Finding a crystal with a chosen minimum direct gap among crystals of space group Cmcm

There are 15 crystals of space group Cmcm to choose from. The target is a minimum direct gap of 3.764 eV, with a tolerance of 0.100 eV. The candidates are calculated one after another with HSE06@PBE in GPAW. The atomic positions and cells were relaxed with r2SCAN beforehand.

The mean atomic mass does not need to be calculated. The table lists it for every candidate.

| candidate | mean atomic mass (u) |
|---|---|
| BaWO4 | 64.19 |
| AgPbI3 | 139.15 |
| NaBF4 | 18.30 |
| Hf3N2O3 | 76.44 |
| LiI | 66.92 |
| CsLuCdSe3 | 109.53 |
| NaBBr4 | 58.90 |
| CsLuCdS3 | 86.08 |
| CsYHgSe3 | 109.89 |
| BaZr2PbO6 | 62.30 |
| RbAuSe | 120.47 |
| CsAuO | 115.29 |
| Y2HfO5 | 54.54 |
| CsLuCdTe3 | 133.85 |
| BiPO4 | 50.66 |

Earlier results for crystals of space group Cmcm show a trend. Those with a higher mean atomic mass mostly have a smaller minimum direct gap. We use this to guide the choice. I started with BiPO4. The calculation gives 5.451 eV. This is too high. The next choice is Hf3N2O3, which has a higher mean atomic mass of 76.44 u. Its result is 4.895 eV. Following a linear estimate, the target should lie at a mean atomic mass of about 128.88 u. No remaining crystal is closer to this than CsLuCdTe3, at 133.85 u. Its result is 2.279 eV. A straight line through the last two results puts the target at a mean atomic mass of about 101.26 u. Of the remaining candidates, CsLuCdSe3 comes nearest, with 109.53 u. It gives 2.979 eV. I drew a straight line through the last two results. It meets the target at a mean atomic mass of roughly 82.26 u. CsLuCdS3 is nearest to this, with 86.08 u, and gives 3.694 eV. The result lies within the tolerance. This crystal is the answer, found after five runs.